Our aim is a volume per atom of 21.54 Å³ for SnS2 (CdI2 type), within 0.03 Å³, by choosing the biaxial strain in the (0001) plane. We find the right setting through LDA calculations done with ABINIT 10.8.3. Keep in mind that runs are possible at -2.4, -1.6, -0.8 and 0 % and at no other settings.

Our starting point is 0 %. There the result is 21.71 Å³. The result is too high. Physics helps with the next choice here: stretching a crystal usually gives it more volume. Following this, we move to −1.6 %, which gives 21.38 Å³. By a linear estimate through the last two runs, the target lies near −0.82 %. The run at −0.8 %, the nearest available setting, gives 21.55 Å³. With this, the target of 21.54 Å³ is met within the tolerance, and we stop.

All runs described above are summarised in the next table, in the order in which they were made.

```
strain (%)  volume per atom (Å³)
0                          21.71
−1.6                       21.38
−0.8                       21.55
```